Sr2ZrSnO6 (P4/mmm): mean nearest-neighbour distance as controlled by pressure

The aim is to find the pressure at which Sr2ZrSnO6 (P4/mmm) has a mean nearest-neighbour distance of 2.1997 Å (tolerance 0.0020 Å). Calculations were run with rigid-ion Morse in LAMMPS 22 Jul 2025. The available settings are limited to 0, 3, 6, 9 and 12 GPa.

A first calculation at 12 GPa returns 2.1662 Å.
The current value is too low, and pressure usually brings the atoms closer together. The search therefore continued with 9 GPa, which produced 2.1767 Å.
Drawing a straight line through the last two results puts the target near 2.4 GPa. At 3 GPa, the nearest setting available, the value is 2.2003 Å.
This is within the tolerance of the target, so the search ends here.